# Finding the pressure that gives Rb3Na2Br5 (I4/mmm) the lattice parameter c we want

We now use the unnamed code and PBE to find out at what pressure the lattice parameter c of Rb3Na2Br5 (I4/mmm) comes to 30.0894 Å, allowing a tolerance of 0.2000 Å. Only the following settings are available for the runs: 0, 2, 4, 6 and 8 GPa.

The first run, at 0 GPa, gives 33.1337 Å. With the value currently too high, we can use the fact that pressure usually shortens the lattice parameters. This points us to 2 GPa, which gives 31.8946 Å. The last two runs define a straight line, which crosses the target near 4.9 GPa. The closest setting on offer is 4 GPa. It gives 31.0970 Å. Using a linear estimate based on the last two runs, the target should lie at about 6.5 GPa. We try 6 GPa, the nearest available setting, which gives 30.5158 Å. Fitting a straight line to the last two runs puts the target at about 7.5 GPa. Running at the nearest available setting, 8 GPa, we obtain 30.0668 Å. This lies within the tolerance, so the search is finished after five runs.